A crystal with a target band gap among crystals that contain arsenic

To find which of 13 crystals that contain arsenic reaches a band gap of 1.35 eV (within 0.10 eV), I ran SCAN in VASP on one candidate after another. All geometries had been relaxed with r2SCAN before I ran these calculations.

I started from the mean atomic mass, which is known for all candidates:

| candidate | mean atomic mass (u) |
|---|---|
| In6SbAs5 (P3m1) | 98.8 |
| AlGa2SbAs2 (Cm) | 73.0 |
| CsRbAs2O4 (Pmc2_1) | 54.0 |
| SiSbAsO7 (P6_3) | 33.7 |
| Ca8Bi3AsO2 (Amm2) | 75.3 |
| GaIn2As2P5 (R3m) | 60.4 |
| Ga2InBi2As (Cm) | 124.5 |
| Cs4Bi2AsCl3 (Cm) | 113.1 |
| InAs (zinc blende) | 94.9 |
| Al6Sb5As (Cm) | 70.5 |
| CaCo2As2 (I4/mmm) | 61.6 |
| Al3Ga2As5 (R3m) | 59.5 |
| Sn3As4 (P6_3/m) | 93.7 |

Among crystals that contain arsenic, a higher mean atomic mass has mostly gone with a smaller band gap in earlier results. I relied on that when picking candidates. I began with CsRbAs2O4. Its band gap comes out at 4.16 eV. With the value too high, the next candidate is Cs4Bi2AsCl3, with a higher mean atomic mass (113.1 u). It yields 0.18 eV. The straight line through the last two points hits the target around a mean atomic mass of 95.7 u. InAs is closest among the rest, with 94.9 u, and gives 0.00 eV. That result for InAs goes against the trend, so the mean atomic mass alone doesn't decide it. I continued from this point. To bring the value up, Al6Sb5As is chosen for its lower mean atomic mass (70.5 u). Result: 1.33 eV. This crystal is the one I was searching for.